Reaching a set band gap in MgZn5S6 (Cm) by adjusting the pressure

At which pressure does the band gap of MgZn5S6 (Cm) come to 2.31 eV, within 0.02 eV? Calculations with PBE in the unnamed code answer this. At present, the runs are limited to 0, 2, 4, 6 and 8 GPa.

A first calculation at 0 GPa yields 2.20 eV. A first run at the edge of the range gave a value that was too low. Because settings remain on one side only, 4 GPa is tried next. It gives 2.43 eV.

By a linear estimate from the last two runs, the target lies at about 1.9 GPa. Running at 2 GPa, the nearest available setting, gives 2.32 eV. That result is close enough to 2.31 eV, and the search stops after three runs.